We searched 14 point defects in crystals that contain sulfur for one with a change in volume per atom of 2.30 %, within 0.10 %, calculating the change in volume per atom of each candidate in turn with PBE+D3(BJ) in the unnamed code.

The table below gives the distance to the site's neighbours for each candidate, taken from calculations made earlier.

| candidate | crystal structure | defect | mean distance to neighbours (Å) |
|---|---|---|---|
| Al4TeSeS2 | P3m1 | Sn-doped, cell of 32 atoms | 2.76 |
| TaMoS4 | P-6m2 | W-doped, cell of 24 atoms | 2.42 |
| Zr3Se4S2 | R3 | As-doped, cell of 36 atoms | 2.65 |
| W2SeS3 | P-3m1 | 16.7% As | 2.63 |
| SnS2 | CdI2 type | Br-doped, +1.6% biaxial strain in the (0001) plane, cell of 27 atoms | 2.88 |
| HfNbSnS6 | P3m1 | Cl-doped, cell of 36 atoms | 2.71 |
| ZrHf2Se5S | P3m1 | Nb-doped, cell of 63 atoms | 2.62 |
| Ga3InSe3S | P3m1 | 3.7% Cd | 2.61 |
| Ga8Te2Se3S3 | P3m1 | Fe-doped, cell of 48 atoms | 2.50 |
| WMo3S8 | Cm | Sc-doped, cell of 48 atoms | 2.49 |
| PdS2 | Pbca | Rh-doped, cell of 24 atoms | 2.40 |
| Pt2TeSe2S | Pm | As-doped, cell of 24 atoms | 2.54 |
| NbSbS4 | P-6m2 | Br-doped, cell of 24 atoms | 2.95 |
| ZrS2 | CdI2 type | Te-doped, cell of 27 atoms | 2.88 |

Among point defects in crystals that contain sulfur, earlier results indicated that the change in volume per atom was mostly larger where the distance to the site's neighbours was larger. The search was guided by this.

1. The search began with Sn-doped Al4TeSeS2. Its change in volume per atom was calculated as -0.34 %.
2. Because the last result was too low, Br-doped SnS2, with a larger distance to the site's neighbours of 2.88 Å, was calculated next and gave 2.28 %.

This crystal met the requirement, and no further candidates were checked.